### Reaching a target maximum zone-centre phonon frequency without LO shift in AlSb (zinc blende) by adjusting the biaxial strain in the (001) plane

At what biaxial strain in the (001) plane does the maximum zone-centre phonon frequency without LO shift of AlSb (zinc blende) come to 297.9 cm⁻¹, within 0.5 cm⁻¹? Calculations with PET-MAD-S 1.6 in UPET answer this. The available settings are limited to 0, +1, +2 and +3 %.

Our first try is at 0 %, which gives 305.3 cm⁻¹. The value from the first run, made at one end of the range of settings, is too high. The remaining candidates all lie on one side of it. Taking +1 % next, we get 301.3 cm⁻¹. The last two runs, joined by a straight line, put the target at roughly +1.9 %. At +2 %, the closest setting to that, the result is 297.9 cm⁻¹. The result is close enough to the target, so we are done after three runs.

The table below lists all the runs described above, in the order in which they were made.

| strain (%) | max. phonon at Γ, no LO shift (cm⁻¹) |
|---|---|
| 0 | 305.3 |
| 1 | 301.3 |
| 2 | 297.9 |